Which of 9 films with (10-10) faces has a surface energy of 0.85 J/m², within 0.07 J/m²? The surface energy is calculated with LDA in CP2K, one candidate at a time.

Known values of the mean nearest-neighbour distance, from earlier calculations, are listed for each candidate below.

| candidate | crystal structure | film | mean nearest-neighbour distance (Å) |
|---|---|---|---|
| Si5SnC6(10-10) | P31m | 14.3 Å | 1.8511 |
| Pb4SeS3(10-10) | R-3m | 6.1 Å | 2.6681 |
| NiCuSb2(10-10) | P-3m1 | 3.5 Å | 2.5098 |
| VMoN2(10-10) | P-3m1 | 4.8 Å | 1.9978 |
| AlP(10-10) | wurtzite | 13.4 Å | 2.3144 |
| CdCN2(10-10) | R-3m | 6.1 Å | 1.4455 |
| AlN(10-10) | wurtzite | 8.1 Å | 1.8029 |
| ZnS(10-10) | P6_3mc | 10.9 Å | 2.2230 |
| InN(10-10) | wurtzite | 6.1 Å | 2.0585 |

Among films with (10-10) faces, a larger mean nearest-neighbour distance mostly goes with a lower surface energy, according to earlier results. The search uses this as a guide. First comes AlN(10-10), with a surface energy of 2.47 J/m². The result is above the target. A crystal with a larger mean nearest-neighbour distance is next, NiCuSb2(10-10) at 2.5098 Å, and it gives 0.80 J/m². That settles it: this is the crystal that was looked for.